Aim: find the biaxial strain in the (0001) plane at which Ge2Bi2Te5 (P-3m1) has a volume per atom of 30.95 Å³, within 0.02 Å³. Calculations with rev-vdW-DF2 in VASP. Runs can be set up at -1.5, -1, -0.5 and 0 %. Intermediate settings are not possible.

Initial setting -0.5 %. Result: 31.09 Å³. So far the value is too high. The next run uses -1 %, chosen because stretching a crystal usually gives it more volume. It gives 30.94 Å³. That meets the target 30.95 Å³ within tolerance. Search stopped after two runs.